Pressure needed for a chosen mean nearest-neighbour distance in TaNb2VN4 (Pmm2)

The aim here is to find the pressure at which TaNb2VN4 (Pmm2) has a mean nearest-neighbour distance of 2.183 Å, to within 0.001 Å. The runs were done with LAK in VASP 6.6.1. Bear in mind that we can only look at 0, 3, 6 and 9 GPa, since those are the settings for which runs can be done here.

The search begins at 0 GPa, which gives 2.190 Å. The value so far is too high. Since pressure usually brings the atoms closer together, the next setting to try is 6 GPa, which gives 2.176 Å.

A straight-line estimate through the last two runs lands at about 3.0 GPa. Since 3 GPa is the nearest available setting, that was run next, giving 2.183 Å. That is close enough to the target of 2.183 Å, and the search ends.